Our question concerns BaSrZrTiO6 (Pmm2): what biaxial strain in the (001) plane brings its volume per atom to 14.18 Å³, give or take 0.04 Å³? To find out, we run PBEsol calculations in the unnamed code. The set of possible settings is fixed: runs can be made at 0, +1.5, +3 and +4.5 %, but not at any other value.

As a starting point we take 0 %, and the result is 13.42 Å³.

Since the value is too low and stretching a crystal usually gives it more volume, there is no need to test settings on the other side. The next run, at +3 %, produces 13.93 Å³.

A straight line through the last two runs reaches the target at about +4.5 %. The nearest available setting is +4.5 %, and it gives 14.16 Å³.

That is close enough to the target of 14.18 Å³, and the search stops after three runs.